## Which of the crystals that contain nitrogen has the bulk modulus we are after?

The task is to find, among 10 crystals that contain nitrogen, a crystal whose bulk modulus is 121.79 GPa within 6.00 GPa. We use PET-OMat-S in UPET and calculate one candidate after the other. From earlier calculations we already know the volume per atom of every candidate. Here they are:

| candidate | structure | volume per atom (Å³) |
|---|---|---|
| YAl2InN4 | Pm | 13.442 |
| Hf4CN3 | I4/mmm | 11.892 |
| ZrHfN2 | I4_1/amd | 11.895 |
| GaInSbN | Pmm2 | 22.081 |
| Ta4SeS3N4 | I4mm | 13.240 |
| YSc3In4N8 | P3m1 | 15.715 |
| Hf3Ge3N8 | C2 | 12.771 |
| TaCrN2 | R-3m | 9.663 |
| Ti5CN4 | C2/m | 9.735 |
| ZrHfTi2N4 | P2/m | 10.811 |

Among crystals that contain nitrogen, earlier results show the bulk modulus mostly falling as the volume per atom rises: a larger volume per atom usually means a lower bulk modulus. This guides the search.

We start with TaCrN2. Its bulk modulus is 281.11 GPa. Since we are above the target, we move to a larger volume per atom and try YSc3In4N8, with a volume per atom of 15.715 Å³. This gives 120.15 GPa. That is close enough to the target of 121.79 GPa, so the search ends with this crystal after two runs.